Which of the films with (11-20) faces has the wanted surface energy?

Here the question was which of 13 films with (11-20) faces reaches a surface energy of 1.890 J/m², to within 0.100 J/m². The candidates were done one after another with PBE in the unnamed plane-wave code. Here is the mean nearest-neighbour distance of each candidate, taken from earlier calculations:

```
candidate,crystal structure,film,mean nearest-neighbour distance (Å)
AlInSbAs(11-20),P3m1,10.8 Å,2.568
Al5P3N2(11-20),R3m,5.4 Å,2.095
CoPt(11-20),R-3m,5.4 Å,2.505
HfNbCN(11-20),R3m,8.0 Å,2.126
HfTiCN(11-20),R3m,6.3 Å,2.039
In2SbP(11-20),P3m1,13.3 Å,2.639
In3Ag5(11-20),P-3m1,7.8 Å,2.890
Fe5Ni(11-20),R-3m,7.8 Å,2.336
CrNiTe2(11-20),P-3m1,8.0 Å,2.588
PdPtF6(11-20),R-3,13.2 Å,1.962
TiSiC2(11-20),P3m1,4.8 Å,1.892
BaSi2(11-20),CdI2 type,8.2 Å,2.762
MoSiC2(11-20),P6_3mc,7.8 Å,1.894
```

The choice is guided by earlier results for films with (11-20) faces: in those, a larger mean nearest-neighbour distance mostly came with a lower surface energy.

1. Starting with HfNbCN(11-20), the calculated surface energy is 2.854 J/m².
2. This is more than the target, which points toward a larger mean nearest-neighbour distance. CoPt(11-20), with 2.505 Å, gives 1.959 J/m².

This crystal is the answer, since its result is within the tolerance of the target.